The question is at which share of Al replaced by In the lattice parameter c of AlF3 (ReO3 type) reaches 6.26 Å, within 0.05 Å. Calculations with PET-MAD-S 1.6 in UPET answer it. Runs are available only at 0, 33.3, 66.7 and 100 %.

Run one is at 100 % and gives 7.16 Å.

The starting setting was the most extreme one available. Its value exceeded the target. Settings on the far side do not exist, so the search moved the other way. With 33.3 %, the value is 6.64 Å.

The direction was right, and the step was too small. At 0 %, further on, the result is 6.23 Å.

The target of 6.26 Å is reached within the tolerance. The search ends here after three runs.

Below is a table of all runs from this description, listed in order of execution.

```
share replaced (%)  c (Å)
100                  7.16
33.3                 6.64
0                    6.23
```